## Finding the strain along [11-20] under uniaxial stress at which SiGe9 (R3m) reaches a set transverse strain

Sought is the strain along [11-20] under uniaxial stress that brings the transverse strain of SiGe9 (R3m) to -0.195 %, to within 0.040 %, as calculated with LDA in Quantum ESPRESSO 7.5. The setting must be one of -2, -1, +1 and +2 %, as no other runs are possible.

Starting at +2 %, the result is -0.401 %. Here the value is too low. It is known that a crystal that is stretched in one direction usually shrinks across it, so -1 % is chosen next. The run gives 0.195 %. From the last two runs, a linear estimate gives about +1.0 %. Of the settings available, +1 % is nearest: -0.200 %. At +1 % the result is -0.200 %, which meets the target of -0.195 %. That took three runs in all.